Worked exercise: using PBE in CP2K, determine the pressure for which the minimum direct gap of KZr2BiO6 (Pmm2) equals 3.710 eV to within 0.020 eV. Runs are available at 0, 2.5, 5 and 10 GPa only, so the answer must be sought among these settings.

The first run, at 0 GPa, gives 3.361 eV. With the first run made at a limit of the range and its value too low, settings on only one side are left for consideration. 2.5 GPa is selected next. The result is 3.445 eV.

From a linear estimate, about 10.4 GPa should hit the target. The closest available setting is 10 GPa, and its result is 3.707 eV. This meets the target of 3.710 eV within the tolerance, and the search ends after three runs.

All of the calculations discussed so far are summarised below, in the order in which they were made.

| pressure (GPa) | minimum direct gap (eV) |
|---|---|
| 0 | 3.361 |
| 2.5 | 3.445 |
| 10 | 3.707 |